We searched 14 point defects in crystals that contain lead for one with a substitution energy of 4.12 eV, within 0.20 eV, computing the substitution energy of each candidate in turn with SevenNet-0 in SevenNet. The distance to the site's neighbours of every candidate is available from earlier calculations and is collected here.

| candidate | crystal structure | defect | mean distance to neighbours (Å) |
|---|---|---|---|
| Ta2Pb2O7 | Fd-3m | N-doped, cell of 44 atoms | 2.31 |
| Mg2SnPb3S6 | P3m1 | Sb-doped, cell of 36 atoms | 3.08 |
| SnPb4Se5 | R-3m | I-doped, cell of 40 atoms | 3.32 |
| BaZr2PbO6 | Pmm2 | Sr-doped, cell of 40 atoms | 2.98 |
| Si2PbC3 | Imm2 | Ge-doped, cell of 30 atoms | 1.99 |
| BaTi2PbO6 | I4mm | N-doped, cell of 30 atoms | 1.75 |
| PdPb2 | I4/mcm | Ag-doped, cell of 24 atoms | 3.06 |
| Zr5CuPb3 | P6_3/mcm | Ni-doped, cell of 36 atoms | 2.72 |
| SrNb2PbO6 | P4/mmm | In-doped, cell of 40 atoms | 3.00 |
| PbSb2Te4 | – | Al-doped, sheet, cell of 28 atoms | 2.95 |
| ZrTi2Pb3O9 | P4mm | N-doped, cell of 30 atoms | 1.76 |
| ZrTiPb2O6 | Pmm2 | F-doped, cell of 30 atoms | 2.47 |
| Ca3PbF8 | P4/mmm | Bi-doped, cell of 48 atoms | 2.40 |
| PbTe | rock salt | In-doped, cell of 32 atoms | 3.24 |

The choice is guided by earlier results for point defects in crystals that contain lead, in which a larger distance to the site's neighbours mostly came with a lower substitution energy. We started with Ge-doped Si2PbC3, which gives 1.23 eV. The value is below the target, and the next candidate therefore has a smaller distance to the site's neighbours. For N-doped BaTi2PbO6, with 1.75 Å, the result is 4.35 eV. The last two results, taken on a straight line, call for a distance to the site's neighbours near 1.77 Å, and the best match remaining, N-doped ZrTi2Pb3O9 with 1.76 Å, gives 4.26 eV. That is close enough to the target, 4.12 eV, and the search ends with this crystal after three runs.